Among 10 crystals of three elements, one with a minimum direct gap of 3.59 eV, within 0.10 eV, is sought. Candidates are calculated one at a time with PBE in ABINIT. The crystal structures were relaxed beforehand with PBEsol.

The table gives the mean atomic mass, already known, for every candidate.

```
candidate  structure  mean atomic mass (u)
CuAgI2         P-4m2                106.30
ScTaO4         P-4m2                 48.32
NaHS          P2_1/m                 18.69
HfSi2O6         C222                 36.74
Ba3Y2S6       I4/mmm                 71.11
ScInN2           R3m                 46.95
KBrO3            R3m                 33.40
Tl4Au6S5        P31m                143.98
Hf3Si3N8          Pm                 52.27
Mg2TeS          P3m1                 52.07
```

In earlier results for crystals of three elements, the minimum direct gap is mostly smaller where the mean atomic mass is higher. Candidates are chosen accordingly. The search starts with CuAgI2, whose minimum direct gap comes out as 1.11 eV. Since the value is too low, the search moves to a lower mean atomic mass: KBrO3 (33.40 u), giving 3.58 eV. With the result inside the tolerance of the target, this crystal is the one sought. The search took two runs.